### Searching point defects in crystals that contain silicon for a wanted maximum gap near the Fermi level

I looked for a crystal among 11 point defects in crystals that contain silicon with a maximum gap near the Fermi level of 0.625 eV within 0.080 eV, calculating one candidate at a time with r2SCAN in the unnamed code. The change in volume per atom for each candidate, from earlier calculations:

| candidate | crystal structure | defect | change in volume (%) |
|---|---|---|---|
| CdSiP2 | I-42d | Ga-doped, cell of 32 atoms | 0.84 |
| Hf3SiO8 | Immm | Nb-doped, cell of 48 atoms | 2.40 |
| ZnCdSi2P4 | I-4 | Au-doped, cell of 40 atoms | -0.77 |
| Si3SnC4 | P3m1 | B-doped, −1.5% biaxial strain in the (0001) plane, cell of 32 atoms | 0.88 |
| In2Si2O7 | C2/m | Sb-doped, cell of 55 atoms | 0.67 |
| Mg2SiO4 | P-3m1 | 25% Na | 4.28 |
| Mg2Si | antifluorite | Ag-doped, cell of 48 atoms | -0.39 |
| ZnSiO3 | R-3 | Au-doped, cell of 40 atoms | 2.72 |
| SnSiO4 | Cmmm | 6.25% N | 0.94 |
| SiSn | R3m | B-doped, cell of 30 atoms | -2.67 |
| Si7Ge3 | Cm | B-doped, cell of 30 atoms | -3.05 |

For point defects in crystals that contain silicon, earlier results show a larger maximum gap near the Fermi level mostly in those with a larger change in volume per atom. The search follows this. Ga-doped CdSiP2 comes first. The calculation gives 1.586 eV. Above the target. Au-doped ZnCdSi2P4 has a smaller change in volume per atom, -0.77 %, and gives 1.222 eV. The value is too high, so a smaller change in volume per atom is needed. B-doped SiSn, at -2.67 %, gives 0.663 eV. This is the crystal I was looking for, so the search ends here.